# Matching a wanted minimum direct gap among crystals that contain aluminium

We have 10 crystals that contain aluminium and want one with a minimum direct gap of 3.97 eV, allowing 0.10 eV. Calculations with WC in SIESTA 5.4.2 are made for one candidate at a time.

Earlier calculations give the following values of mean nearest-neighbour distance for the candidates.

```
candidate         mean nearest-neighbour distance (Å)
AlGa2Sb3 (I-4m2)                                2.666
AlAgO2 (R-3m)                                   1.971
InAlSb2 (P-4m2)                                 2.727
AlGa2As3 (Cm)                                   2.470
NbAlO4 (P2/c)                                   1.900
ScAlGaInSe6 (R3)                                2.589
Al2BN3 (P3m1)                                   1.727
GaAl3N4 (P3m1)                                  1.908
AlGa2N3 (Cmc2_1)                                1.914
AlGa2Sb3 (Cm)                                   2.667
```

To choose the next candidate, we use a trend seen in earlier results for crystals that contain aluminium: where the mean nearest-neighbour distance is larger, the minimum direct gap is mostly smaller. First we calculate AlGa2Sb3 (Cm) and find 0.19 eV. The value lies below the target. Moving to a smaller mean nearest-neighbour distance, we calculate NbAlO4, whose mean nearest-neighbour distance is 1.900 Å, and get 3.27 eV. We fall short of the target, so the next candidate is Al2BN3, with a smaller mean nearest-neighbour distance of 1.727 Å. Its result is 3.96 eV. This is the crystal we were looking for, and the search ends here after three runs.